Here is how I found the biaxial strain in the (100) plane at which TiNb2Co8Mo (P-4m2) has a maximum atomic spin moment of 0.82 μB, to within 0.01 μB. All runs were done with PBE in VASP. Bear in mind that the calculations can be set up at -2, -1, 0, +1 and +2 % and at no other settings.

At +1 %, the first calculation came out at 0.67 μB. The value was too low. A single run says nothing about the direction, so the second run went to +2 %, where the result was 0.81 μB. Since this lies within the tolerance, the search was complete after two runs.